Suppose we need a crystal with a band gap of 3.134 eV, within 0.100 eV, from a set of 10 crystals that contain hafnium. Calculations with r2SCAN+rVV10 in VASP are done for one candidate after another. The geometries used here come from an earlier relaxation with PBEsol. The candidates and their known mean atomic mass are these:

```
candidate              mean atomic mass (u)
HfWS4 (Cmmm)                          81.76
CaLa2HfO6 (P2_1/c)                    59.24
HfSiGeN4 (I2_12_12_1)                 47.89
Zr2HfN3 (P-3m1)                       67.16
ZrHf2GeO8 (Amm2)                      54.07
ZrHf2C3 (P-3m1)                       80.71
HfMoO5 (I4mm)                         50.63
HfV2Co2 (I4/mmm)                      79.65
HfTiO4 (P-4m2)                        48.39
HfNbSi2 (Pmmm)                        81.89
```

In earlier results for crystals that contain hafnium, the mean atomic mass and the band gap mostly move in opposite directions, those with a higher mean atomic mass having a smaller band gap. We follow this trend in choosing.

We begin with HfMoO5, which gives 1.300 eV.

The value lies below the target, so the next candidate should have a lower mean atomic mass. We choose HfSiGeN4 (47.89 u) and obtain 3.159 eV.

For HfSiGeN4 we obtain 3.159 eV, which meets the target. The search needed two runs.